The question is at which share of Mg replaced by Hf the volume per atom of MgB2 (P6/mmm) reaches 9.597 Å³, within 0.010 Å³. This is answered by calculations with PBEsol in VASP 6.6.1. Calculations can be carried out at 0, 33.3, 66.7 and 100 % only.

A first calculation was made at 0 %, giving 9.482 Å³. The first run was made at an extreme of the available settings, and its result was too low. Only settings on one side therefore remain, so 66.7 % was tried next. This gave 9.693 Å³. A straight line through the last two runs reaches the target at about 36 %. The nearest available setting is 33.3 %, which gives 9.599 Å³. The target of 9.597 Å³ is thus met within tolerance, and the search stops here.